The task is to find, among 12 films with (11-20) faces that contain selenium, a crystal whose maximum atomic spin moment is 1.34 μB within 0.10 μB. Each candidate is calculated in turn with PBEsol, using GPAW 26.7.0.

The mean nearest-neighbour distance of every candidate is already known from earlier calculations. The table lists these values.

```
candidate	crystal structure	film	mean nearest-neighbour distance (Å)
VSe(11-20)	NiAs type	3.6 Å	2.4867
V2PSe(11-20)	–	7 Å, P at the surface	2.3636
MnCdTeSe(11-20)	R3m	6.5 Å	2.5561
MnZnSe2(11-20)	P3m1	8.1 Å	2.4174
TiCrSe2(11-20)	P-3m1	7.1 Å	2.4828
NaCrSe2(11-20)	R-3m	5.6 Å	2.5587
MnCdSeS(11-20)	R3m	5.7 Å	2.5061
CrCuSe2(11-20)	R3m	7.4 Å	2.3678
V2SeS(11-20)	–	7 Å, S at the surface	2.3826
MnHgTeSe(11-20)	P3m1	6.6 Å	2.5393
Fe2TeSe(11-20)	P-6m2	7.8 Å	2.4099
CrFeTeSe(11-20)	P3m1	5.8 Å	2.3869
```

Among films with (11-20) faces that contain selenium, a larger mean nearest-neighbour distance mostly goes with a larger maximum atomic spin moment, as earlier results show. The search uses this to pick candidates.

For the first candidate, MnCdTeSe(11-20), the result is 4.18 μB. Too high, so we move to a smaller mean nearest-neighbour distance. For V2PSe(11-20), with 2.3636 Å, the result is 1.38 μB. This is the crystal sought. It was found after two runs.